For Ba2TaBiO6 (C2/m), the biaxial strain in the (001) plane yielding an in-plane stress of 1.9 GPa to within 0.2 GPa is sought. PBEsol calculations with VASP are used for this purpose. Calculations were restricted to -1, -0.5, +0.5 and +1 %.

The first run, at -0.5 %, gives -0.9 GPa. Because more stretching needs more tensile stress and the current value was too low, +0.5 % was chosen for the next run, giving 0.9 GPa. A straight line through the last two runs reaches the target at about +1.06 %. The nearest available setting, +1 %, gives 1.8 GPa. The tolerance is therefore satisfied, and the search was completed after three runs.